Among 11 films that contain aluminium, we look for one with an ionisation energy of 6.16 eV, within 0.04 eV. We calculate candidates one by one with r2SCAN in the unnamed plane-wave code. The calculations start from crystal structures that PBE has already relaxed. Earlier calculations give the band gap of each candidate:

| candidate | crystal structure | film | band gap (eV) |
|---|---|---|---|
| AlGaPN(11-20) | R3m | 7.0 Å | 0.92 |
| Al5P3N2(11-20) | R3m | 7.2 Å | 1.90 |
| AlGaInBSb4(010) | Cm | 4.3 Å | 1.31 |
| Sc3Al2N5(010) | Immm | 8.9 Å | 1.25 |
| Al2AsP(11-20) | R3m | 7.9 Å | 1.58 |
| Al2Ga2SbAs3(11-20) | R3m | 10.4 Å | 0.91 |
| AlGa5N6(10-10) | P31m | 9.6 Å | 2.30 |
| GaAlSb2(11-20) | R3m | 11.0 Å | 0.82 |
| La2AlFeO6(11-20) | R-3 | 11.1 Å | 1.38 |
| Al2Ga3SbAs4(010) | Imm2 | 6.2 Å | 0.21 |
| Al5InN6(10-10) | P31m | 4.8 Å | 2.10 |

Earlier results for films that contain aluminium show that those with a larger band gap mostly have a higher ionisation energy. We use this to guide the choice.

First we calculate GaAlSb2(11-20), which gives an ionisation energy of 4.90 eV. That is too low, so we turn to a crystal with a larger band gap: Al5InN6(10-10), with 2.10 eV. It gives 5.81 eV. The value is too low. Next comes AlGa5N6(10-10), whose band gap of 2.30 eV is larger, and it gives 6.14 eV. So this is the crystal we want. The search takes three runs in total.